### Search among crystals of space group R-3m for a prescribed shear modulus

Among 11 crystals of space group R-3m, a crystal with a shear modulus of 37.1 GPa, within 5.0 GPa, was sought. The shear modulus was calculated for one candidate at a time with PET-OMat-S in UPET 0.3.1. For each candidate, the mean nearest-neighbour distance is available from earlier calculations and is given in the following table.

| candidate | mean nearest-neighbour distance (Å) |
|---|---|
| Co3Pd | 2.5003 |
| TbLuTe2 | 3.0372 |
| HfNbGe2 | 2.6609 |
| CoIr3W2 | 2.5556 |
| Zr2Hf2CN3 | 2.2712 |
| Sc2Fe17C3 | 2.0461 |
| CuIr | 2.6580 |
| Cs4NbBiBr12 | 2.9369 |
| Zr5Al2C3 | 2.4431 |
| Al4CuRu | 2.5218 |
| Zr2VZn3 | 2.7406 |

For crystals of space group R-3m, earlier results indicate that the shear modulus tends to be lower when the mean nearest-neighbour distance is larger. This was used to select the next candidate. The calculation for TbLuTe2, taken first, yields 22.2 GPa. To raise the result, a candidate with a smaller mean nearest-neighbour distance was selected: Cs4NbBiBr12, with 2.9369 Å. It gives 2.6 GPa. Against the rule of thumb, Cs4NbBiBr12 lies further from the target. Other factors than the mean nearest-neighbour distance evidently matter. The search continues. Since the value falls short of the target, Zr2VZn3 was taken next because of its smaller mean nearest-neighbour distance of 2.7406 Å. The result is 38.5 GPa. The result matches the target of 37.1 GPa within the tolerance, so this is the crystal sought.